Screening of crystals of space group I-4 for a target band gap

Target: a band gap of 3.9 eV, within 0.1 eV. Candidates: 8 crystals of space group I-4. Method: mBJ in VASP, one candidate per run. Structures were taken from a prior relaxation with LDA. The mean atomic mass of each candidate is already known and is listed below.

| candidate | mean atomic mass (u) |
|---|---|
| SrHfTiPbO6 | 61.72 |
| TiHg2Se4 | 109.28 |
| HfHg2Se4 | 127.94 |
| SiGe5N8 | 35.95 |
| Hf5SiN8 | 73.76 |
| Zr5SiN8 | 42.59 |
| Hg2GeSe4 | 112.81 |
| Hg2SnSe4 | 119.40 |

Earlier results show that band gaps of crystals of space group I-4 mostly fall as their mean atomic masses rise. The choice of candidates follows this. First run: TiHg2Se4, with a band gap of 1.0 eV. Since the value is below the target, SiGe5N8 is chosen next for its lower mean atomic mass of 35.95 u. It yields 3.8 eV. The result matches the target, which identifies this crystal as the one sought and ends the search.